The maximum zone-centre phonon frequency without LO shift of Al4As3P (Amm2) is to be brought to 387 cm⁻¹, within 1 cm⁻¹, by choosing the shear strain between [001] and [010]. MACE-MPA-0 calculations in MACE are used. The possible settings are 0, +1.8, +3.6 and +5.4 %. Values between them were not calculated.

A first calculation at 0 % yields 378 cm⁻¹. A result that is too low at an extreme setting leaves settings on one side only. The search therefore continued with +3.6 %. This run gave 384 cm⁻¹. By a linear estimate, the target lies at about +5.4 %. The run is made at +5.4 %, the nearest possible setting. It yields 387 cm⁻¹. The result lies within the tolerance. No further runs were needed.